The exercise asked at which number of layers the minimum direct gap of ZrS2 (CdI2 type) reached 2.717 eV, within 0.008 eV. Calculations with HSE06@PBE in GPAW were used to answer it. The calculations started from structures that had been relaxed with PBE+D3(BJ). Runs could be carried out only at 1, 2, 3 and 4 layers, so the search was restricted to these settings.

Starting at 3 layers, we found 2.769 eV. The value was too high. Since one run could not tell us the direction, we tried 1 layer next and obtained 2.876 eV. The result had moved away from the target, so 4 layers, on the opposite side, was tried next, with 2.716 eV as the result. The result was close enough to 2.717 eV, within the tolerance, and the search stopped here.